### Finding the right ionisation energy among films that contain aluminium

Which of 9 films that contain aluminium has an ionisation energy of 5.6 eV, within 0.1 eV? We calculate the ionisation energy for one candidate at a time with AM05 in Quantum ESPRESSO 7.5. The geometries were taken from an earlier relaxation carried out with PBE.

The table below summarizes what earlier calculations give for the band gap of each candidate.

| candidate | crystal structure | film | band gap (eV) |
|---|---|---|---|
| Al2InAs2P(100) | Imm2 | 8.2 Å | 1.200 |
| Al5Sb2As3(110) | – | 10 Å, Sb at the surface | 0.265 |
| Sc2AlN3(001) | Immm | 18.5 Å | 0.628 |
| Al6As5P(10-10) | P31m | 12.0 Å | 1.547 |
| Al5As3P2(110) | – | 10 Å, P at the surface | 0.787 |
| AlAs(110) | – | 10 Å, As at the surface | 0.780 |
| AlP(10-10) | wurtzite | 10.1 Å | 1.777 |
| ScAlInN3(001) | – | 13 Å, In at the surface | 0.254 |
| Al2GaAs2P(010) | Cm | 4.0 Å | 1.916 |

Earlier work on films that contain aluminium suggests a helpful rule for them: where the band gap is larger, the ionisation energy is mostly higher as well. This guides the choice.

The first candidate is AlAs(110), with an ionisation energy of 5.3 eV. The last result is too low, which points to a crystal with a larger band gap. For Al5As3P2(110), with 0.787 eV, we get 5.4 eV. That is too low, so we turn to a crystal with a larger band gap: Al6As5P(10-10), whose band gap is 1.547 eV. It gives 5.4 eV. Too low, so a larger band gap is called for. The next choice is AlP(10-10), at 1.777 eV, and it yields 5.6 eV. This is the crystal we were looking for, so the search stops here.